The aim is to find the strain along [111] under uniaxial stress at which the volume per atom of CdSe (rock salt) reaches 23.327 Å³, within 0.020 Å³. Calculations with SCAN in VASP answer this. Only the settings 0, +1.2, +2.4 and +3.6 % are accessible in the calculations.

The search begins at 0 %, which gives 22.972 Å³. The value obtained so far was too low. It is known that stretching a crystal usually gives it more volume. The next run therefore used +2.4 %, on the side this points to. It gave 23.200 Å³.

A linear estimate puts the target at roughly +3.7 %. The nearest setting, +3.6 %, gives 23.317 Å³. With this result, the target of 23.327 Å³ is met within the tolerance. The search is complete.